Finding the biaxial strain in the (001) plane that gives AlSb (zinc blende) the wanted maximum zone-centre phonon frequency without LO shift

To find the biaxial strain in the (001) plane that brings the maximum zone-centre phonon frequency without LO shift of AlSb (zinc blende) to 308 cm⁻¹, within a tolerance of 1 cm⁻¹, a sequence of r2SCAN calculations was run with VASP 6.6.1. Because runs can be performed only at 0, +1, +2 and +3 %, the discussion that follows is confined to these settings.

The search begins at 0 %, where the result is 315 cm⁻¹.
A value that is too high at the very end of the range leaves only the settings on one side to be tried, and the search accordingly moved to +2 %, where the result was 308 cm⁻¹.
Since this meets the target of 308 cm⁻¹ within the tolerance, the search ended here, having required two runs in all.